### Reaching a chosen minimum direct gap in Mo2TeSeS2 (P3m1) by adjusting strain along [11-20] under uniaxial stress

Calculations with LDA in VASP 6.6.1 are used to determine the strain along [11-20] under uniaxial stress at which the minimum direct gap of Mo2TeSeS2 (P3m1) comes to 0.63 eV, within a tolerance of 0.01 eV. The structures used here were not relaxed with the same method but had been relaxed beforehand with PBE+D3(BJ). The calculations, however, can only be carried out at -2, -1, 0, +1 and +2 %, and at no other settings.

Starting at 0 %, we obtain 0.58 eV. This is too low, and a single run does not tell us which way to move, so a second run is made at +2 %. It gives 0.48 eV.

A straight line through the last two runs reaches the target at about -1.0 %. The nearest available setting is -1 %, and there the result is 0.63 eV. Since this is within the tolerance, no further runs are needed, and the search ends after three runs.